We want the share of S replaced by Se that brings the lattice parameter c of HfSnS4 (P3m1) to 12.00 Å, with a tolerance of 0.02 Å. To find it, we run calculations with PBE+D3(BJ) in the unnamed plane-wave code at several settings. Only the settings 0, 37.5, 50, 87.5 and 100 % are open to us, so we work with these.

As a starting point we take 0 %, which gives 11.70 Å. We began at one end of the range and got a value below the target. The search can only continue in one direction now. Trying 37.5 % gives 11.97 Å. The direction was right, so we continue further, to 50 %. The result is 12.05 Å. The search ends without a match. The target of 12.00 Å falls between 37.5 % and 50 %, two neighbouring settings, and neither is close enough. The better of them is 37.5 %, at 11.97 Å. A straight line between their results crosses the target at about 42 %.